### Matching a wanted volume per atom within crystals of three elements

Among 11 crystals of three elements, we are looking for a volume per atom of 26.39 Å³, within 1.00 Å³, calculating one candidate after another with PBE in the unnamed code.

The table gives the known mean atomic mass of each candidate.

```
candidate                   mean atomic mass (u)
CaLi2Sc2 (P4/mmm)                           28.8
CsGa3Pt2 (P6/mmm)                          122.0
NbSnSe4 (Imma)                              87.9
Li3Si2N (R-3m)                              15.2
RbSrBr3 (cubic perovskite)                  82.6
Cd5HgSe6 (P3m1)                            103.0
Cd3TeSe2 (P3m1)                            103.8
Zn2CdO3 (P3m1)                              48.5
ZrInS3 (P4/mmm)                             60.4
MgCd2S3 (P3m1)                              57.6
CaSn2Se3 (I4/mmm)                           85.7
```

We lean on earlier results for crystals of three elements, in which a higher mean atomic mass mostly goes together with a larger volume per atom.

The search opens with Cd5HgSe6. Its volume per atom is 29.91 Å³.

That is too high, so we moved to a crystal with a lower mean atomic mass: NbSnSe4, at 87.9 u. It gives 27.14 Å³.

This crystal meets the target of 26.39 Å³, which completes the search.